# Finding the biaxial strain in its plane at which TiSnS4 (single layer) reaches a chosen mean nearest-neighbour distance

This part asks at which biaxial strain in its plane the mean nearest-neighbour distance of TiSnS4 (single layer) comes to 2.4937 Å, with a tolerance of 0.0020 Å. To answer this, calculations were run with PBE in VASP 6.6.1. Calculations can only be carried out at the following settings: -2.4, -1.2, 0, +1.2 and +2.4 %.

The first run, at 0 %, gives 2.4848 Å. At this stage the value is too low. Since stretching a crystal usually moves its atoms apart, the search moved to +2.4 %, and the calculation there gave 2.5034 Å.

A straight line through the last two runs reaches the target at about +1.1 %. The nearest setting available is +1.2 %, which gives 2.4940 Å. Since this lies within the tolerance, no further runs are needed.